The question is this. At which strain along [001] under uniaxial stress does the volume per atom of TiSi (Cmmm) reach 14.017 Å³, within 0.008 Å³? We answer it with calculations using PET-OMAD-S in UPET 0.3.1. Runs can only be made at -2, -1, 0, +1 and +2 %.

The first run, at 0 %, gives 14.087 Å³. Here the result is too high. Since stretching a crystal usually gives it more volume, we can tell where to look rather than guess. The next run uses -2 %, and it yields 14.018 Å³. This meets the target of 14.017 Å³ within the tolerance. The search took two runs.